Using the unnamed code with r2SCAN+rVV10, we search for the share of Sc replaced by Lu at which ScAuSn (half-Heusler) reaches a mean nearest-neighbour distance of 2.820 Å, within 0.003 Å. Calculations are available only at the following settings: 0, 25, 50, 75 and 100 %.

At 50 %, the first calculation gives 2.810 Å.

The value is too low. Since one run cannot tell us in which direction to move, we try a second setting, 100 %, and obtain 2.846 Å.

From a straight line through the two most recent results, the target lies at about 64 %. So the next run is at 75 %, the nearest available setting. It gives 2.819 Å.

That is close enough to 2.820 Å, and the search stops after three runs.